I searched 11 crystals that contain aluminium for a minimum direct gap of 2.4 eV, allowing 0.2 eV. The calculations were made with LDA (VWN) in FLEUR, one candidate after another. The calculations used crystal structures that had previously been relaxed with r2SCAN.

The mean atomic mass is already known for every candidate and is listed below:

```
candidate         structure  mean atomic mass (u)
ScAl3O6                 R-3                  22.2
Al5GaN6              P4/mmm                  24.1
AlCuS2             P6_3/mmc                  38.7
CaHfAl2O6            P4/mmm                  36.9
AlInP2                P-4m2                  50.9
Al3GaO6                 R-3                  24.7
YAlO3      cubic perovskite                  32.8
Al2BAs3                P3m1                  48.3
YAl5N6               P4/mmm                  25.7
BaHfAl2O6            P4/mmm                  46.6
La2ScAlO6             Fm-3m                  44.6
```

Earlier results for crystals that contain aluminium show that those with a higher mean atomic mass mostly have a smaller minimum direct gap. I used this to guide the choice of candidates.

The first calculation, for AlInP2, gave 1.3 eV. That is too low, so I took a crystal with a lower mean atomic mass next: La2ScAlO6, with a mean atomic mass of 44.6 u. It gave 3.2 eV. From a linear estimate through the last two results, a mean atomic mass of about 47.3 u would be needed. The nearest candidate left was BaHfAl2O6, at 46.6 u, giving 2.5 eV. This is the crystal sought. The search took three runs in total.